## Finding the thickness of a film with (110) faces that gives InP (zinc blende) the wanted ionisation energy

The task is to find the thickness of a film with (110) faces at which the ionisation energy of InP (zinc blende) reaches 5.21 eV, within 0.01 eV. We answer this with PBEsol+D3 calculations in SIESTA 5.4.2. The geometries come from an earlier relaxation with PBE. Calculations are limited to this set: 4.2, 8.4, 12.6 and 16.9 Å.

Our starting point is 12.6 Å, with a result of 5.14 eV. Too low so far. To see which way the value moves, we try 4.2 Å and get 5.40 eV. With the target between the results at 4.2 Å and 12.6 Å, the next setting is 8.4 Å, which gives 5.20 eV. This value is close enough to the target, and we stop after three runs.

To keep track of what was done, the runs are summarised here in the order they were made.

```
thickness (Å),ionisation energy (eV)
12.6,5.14
4.2,5.40
8.4,5.20
```